Which of 13 crystals of three elements has a volume per atom of 27.94 Å³, give or take 0.70 Å³? To answer this, we calculate the volume per atom of one candidate after another, using MACE-MPA-0 in MACE.

For each candidate we already know the mean atomic mass, as listed below.

```json
[
  {"candidate": "VCrO3 (R32)", "mean atomic mass (u)": 30.19},
  {"candidate": "ZnCd3O4 (Pm-3m)", "mean atomic mass (u)": 58.33},
  {"candidate": "HfV3Se8 (P1)", "mean atomic mass (u)": 80.26},
  {"candidate": "Al6NiCu (P-6m2)", "mean atomic mass (u)": 35.52},
  {"candidate": "AlB5N6 (R3)", "mean atomic mass (u)": 13.76},
  {"candidate": "MgZnS2 (R3m)", "mean atomic mass (u)": 38.45},
  {"candidate": "Cd2TeSe (Amm2)", "mean atomic mass (u)": 107.85},
  {"candidate": "RhIr3O8 (Cmmm)", "mean atomic mass (u)": 67.30},
  {"candidate": "GeSnO4 (P2/c)", "mean atomic mass (u)": 42.56},
  {"candidate": "NaAgS (I4/mmm)", "mean atomic mass (u)": 54.31},
  {"candidate": "LaCuO3 (R-3c)", "mean atomic mass (u)": 50.09},
  {"candidate": "AlIn5Sb6 (Cm)", "mean atomic mass (u)": 110.97},
  {"candidate": "LiTbSn (half-Heusler)", "mean atomic mass (u)": 94.86}
]
```

Earlier results for crystals of three elements show that those with a higher mean atomic mass mostly have a larger volume per atom, and we use this to guide the choice of candidates.

As a first candidate we take MgZnS2, which gives 21.70 Å³. Too low. A crystal with a higher mean atomic mass should bring us closer, so we try ZnCd3O4 with 58.33 u, which gives 12.85 Å³. Against our expectation, the result for ZnCd3O4 moved away from the target, a reminder that the mean atomic mass is only a rough guide. The search continues. Since we are below the target, the next candidate should have a higher mean atomic mass. We choose AlIn5Sb6, whose mean atomic mass is 110.97 u, and get 34.95 Å³. From the last two results, a linear estimate gives a mean atomic mass of roughly 94.27 u. Among the candidates left, LiTbSn is nearest with 94.86 u. The result is 24.12 Å³. A straight line through the last two results puts the target at a mean atomic mass of about 100.54 u. Of the candidates left, Cd2TeSe is closest, at 107.85 u. It gives 28.53 Å³. This matches the target of 27.94 Å³, so the search stops after five runs.